Screening crystals of the CsCl type by maximum zone-centre phonon frequency without LO shift

Which of 14 crystals of the CsCl type comes to a maximum zone-centre phonon frequency without LO shift of 254.69 cm⁻¹, give or take 7.00 cm⁻¹? To find out, WC calculations in SIESTA 5.4.2 are run for one candidate at a time. Earlier calculations have already provided the volume per atom of every candidate, summarised in the table that follows.

| candidate | volume per atom (Å³) |
|---|---|
| ZnAu | 15.5 |
| CoCu | 11.0 |
| VMn | 11.5 |
| MnZn | 12.7 |
| AlRu | 13.3 |
| ZrRu | 17.0 |
| LuAg | 21.4 |
| YAg | 22.8 |
| FeCo | 11.2 |
| MgZr | 21.3 |
| TiAg | 17.0 |
| MnAu | 16.0 |
| NbPt | 16.7 |
| FePt | 13.8 |

Within crystals of the CsCl type, previous results suggest that a larger volume per atom usually comes with a lower maximum zone-centre phonon frequency without LO shift, so the volume per atom serves as a guide. Starting with ZnAu, the calculation gives 181.64 cm⁻¹. To bring the result up, a crystal with a smaller volume per atom is needed, and VMn, with a volume per atom of 11.5 Å³, gives 255.03 cm⁻¹. This meets the target of 254.69 cm⁻¹ within the tolerance, so this crystal is the match, after two runs.